Among 15 crystals that contain aluminium, which one has a reflectance at 589 nm of 31.80 %? The tolerance is 2.00 %. Candidates are calculated one after another with PBEsol in VASP. The candidates and their band gaps, known from earlier calculations, are shown in the table below.

```
candidate                  band gap (eV)
AlGaAg2Se4 (I-4)                     0.6
Al7InAs8 (P-3m1)                     0.0
La2ScAlO6 (R-3)                      4.4
AlAgTe2 (Amm2)                       0.0
TiAlAg6 (Pmm2)                       0.0
LaScAl2O6 (P-3m1)                    3.5
AlGa3In2Sb3As3 (P1)                  0.0
LaYAl2O6 (P-3m1)                     3.4
LaAlO3 (R-3c)                        3.9
LiAlO2 (R3m)                         2.0
Al2Ga3InSb3As3 (P1)                  0.0
Li8AlGa3Rh4 (P-43m)                  0.0
AlCuS2 (Pmn2_1)                      0.4
LaAlO3 (cubic perovskite)            3.4
AlCuO2 (R3m)                         0.0
```

For crystals that contain aluminium, earlier results link the band gap and the reflectance at 589 nm. Where the band gap is larger, the reflectance at 589 nm is mostly lower. This guides the selection.

The first candidate is LiAlO2. Its reflectance at 589 nm comes out as 9.58 %.

The target is higher than this result. A candidate with a smaller band gap is therefore chosen. AlAgTe2, at 0.0 eV, gives 31.65 %.

This is the crystal that was looked for. No further candidates need to be checked.